For TaBrN (P3m1), the question was at which pressure its density would equal 9.322 g/cm³, within 0.030 g/cm³. It was answered with PBE+D3(BJ) calculations run in VASP. The settings open to the runs were limited to 0, 1.5, 3 and 4.5 GPa.

A first run was made at 0 GPa, giving 8.879 g/cm³. The value so far was too low. Since pressure raises the density, the next run used 1.5 GPa, which gave 9.113 g/cm³. A straight line through the last two runs reached the target at about 2.8 GPa. The nearest available setting was 3 GPa, which gave 9.304 g/cm³. Since this lay within the tolerance, the search was complete.

The runs described above are collected in the table below, in the order in which they were performed.

| pressure (GPa) | density (g/cm³) |
|---|---|
| 0 | 8.879 |
| 1.5 | 9.113 |
| 3 | 9.304 |